### Point defects in crystals that contain selenium: which one has the wanted maximum gap near the Fermi level

This search covers 13 point defects in crystals that contain selenium. The goal is a maximum gap near the Fermi level of 0.59 eV, within 0.03 eV. Each candidate is calculated in turn with PBEsol in GPAW 26.7.0.

Each candidate has a known distance to the site's neighbours from previous calculations. The table shows these values.

| candidate | crystal structure | defect | mean distance to neighbours (Å) |
|---|---|---|---|
| ZnCd2Se3 | P3m1 | Li-doped, cell of 36 atoms | 2.5740 |
| ZnCdSe2 | P-4m2 | 12.5% Cu | 2.3987 |
| VCu3Se4 | P-43m | Pb-doped, cell of 32 atoms | 2.7986 |
| Cd2SeS | P3m1 | 6.25% Ga | 2.4616 |
| PtSn2Se5S | – | 25% In, sheet | 2.7069 |
| Li2HfPbSe4 | Pmm2 | Sb-doped, cell of 32 atoms | 2.7199 |
| NaCuSe | P4/nmm | Pb-doped, cell of 24 atoms | 2.8498 |
| NaLiCu2Se2 | P4mm | 25% Br | 3.2974 |
| MoSe2 | – | P-doped, sheet, cell of 36 atoms | 2.4176 |
| ZnSe | P6_3mc | Al-doped, cell of 36 atoms | 2.4304 |
| Cd4SeS3 | P-43m | Fe-doped, cell of 32 atoms | 2.3408 |
| Zn2TeSe | P-4m2 | Cd-doped, cell of 32 atoms | 2.6862 |
| ZnCdTeSe | Pmm2 | 12.5% Bi | 2.7249 |

The choice of candidate relies on earlier results for point defects in crystals that contain selenium. In those results, the maximum gap near the Fermi level is mostly smaller where the distance to the site's neighbours is larger. First, Cd-doped Zn2TeSe is calculated. It gives 0.88 eV. The value is too high. The next crystal, Pb-doped NaCuSe, has a larger distance to the site's neighbours of 2.8498 Å. The result is 0.31 eV. The last two results, joined by a straight line, suggest a distance to the site's neighbours of about 2.7694 Å. Pb-doped VCu3Se4 is nearest among those left, at 2.7986 Å. It gives 0.59 eV. The search is complete after three runs. This crystal meets the target.